# Picking out one of the crystals that contain tin by its minimum direct gap

Here we have 8 crystals that contain tin, and we want the one whose minimum direct gap is 1.6 eV, within 0.1 eV. We'll compute minimum direct gap candidate by candidate with G0W0@PBE in ABINIT. For the structures, we started from ones relaxed with r2SCAN+D3(BJ). For guidance, this is the known mean atomic mass of each candidate:

```
candidate,structure,mean atomic mass (u)
SnS2,P6_3mc,60.94
HfSnS4,P3m1,70.91
HfSnSe4,P-3m1,102.18
ZrSnS4,P-3m1,56.36
SnS2,CdI2 type,60.94
SnSe2,P6_3mc,92.22
HfSnSe2S2,P-3m1,86.54
SnF4,I4/mmm,38.94
```

So to pick the next candidate, we lean on what earlier results show for crystals that contain tin: those with a higher mean atomic mass mostly have a smaller minimum direct gap. First up is ZrSnS4: 2.4 eV. Too high. Next is SnS2 (P6_3mc), whose mean atomic mass is higher at 60.94 u, and it gives 2.4 eV. The value being too high, the search turns to HfSnS4, which has a higher mean atomic mass (70.91 u). Its calculated value is 2.8 eV. So HfSnS4 took us further from the target, even though mean atomic mass said otherwise. Mean atomic mass is only a rough guide, and the search continues. Since the result is above the target, we pick HfSnSe2S2 with its higher mean atomic mass of 86.54 u. That gives 1.6 eV. This one meets the target of 1.6 eV within the tolerance, which makes it the crystal we were after.